The question is at which share of N replaced by B the lattice parameter c of TaNb3N4 (Fmm2) comes to 10.22 Å, within 0.01 Å. The runs use PBEsol in Quantum ESPRESSO 7.5. Calculations can be done at 0, 8.33, 12.5 and 25 % and at no other setting.

The search starts at 12.5 %. The result is 10.25 Å. The value is too high. One run does not show the direction. A second run at 8.33 % gives 10.21 Å. This matches 10.22 Å within the tolerance. The search stops after two runs.